For GaIn3Te2Se2 (C2), we search for the biaxial strain in the (010) plane that brings the density to 6.01 g/cm³, accepting any result within 0.01 g/cm³. All runs use PBEsol in VASP. Runs are available at 0, +0.75, +1.5 and +2.25 % and at no other settings.

We begin at 0 % and obtain 6.18 g/cm³. The value obtained so far is too high. Since stretching a crystal usually lowers its density, the next run uses +0.75 %, which gives 6.12 g/cm³.

The linear estimate from the last two runs is about +2.13 %. The nearest setting we can use is +2.25 %, and it gives 6.01 g/cm³. That is within the tolerance, and the search stops here, after three runs in total.